Sought: a crystal among 11 crystals of space group Imm2 whose effective hole mass is 0.22 mₑ, within 0.03 mₑ. The effective hole mass is obtained with PBE in GPAW, for one candidate at a time. The geometries were taken from an earlier relaxation with PBEsol. For each candidate, the minimum direct gap had already been calculated. These values are collected in the table below.

```
candidate,minimum direct gap (eV)
Ga5As2P3,1.267
AlGaInAs3,0.551
AlGa2In2N5,0.959
GaB2Sb2As,1.194
Cd4HgTe5,0.434
Al2Ga3As5,1.062
BaTi2SnO6,1.872
AlGaInP3,1.539
Al4GaAs5,1.500
SrCaTi2O6,2.348
Zn2HgTe2Se,0.328
```

In the earlier results for crystals of space group Imm2, the effective hole mass was mostly larger for crystals whose minimum direct gap is larger. This trend guided the order in which candidates were examined.

The first candidate is GaB2Sb2As, and its effective hole mass comes out as 0.17 mₑ. With the result too low, Ga5As2P3 is taken next, as its minimum direct gap of 1.267 eV is larger. It gives 0.17 mₑ. The last value lies below the target. Moving to a larger minimum direct gap, Al4GaAs5 (1.500 eV) is calculated, and 0.21 mₑ is obtained. The target 0.22 mₑ is thereby met, so this crystal was taken as the one looked for.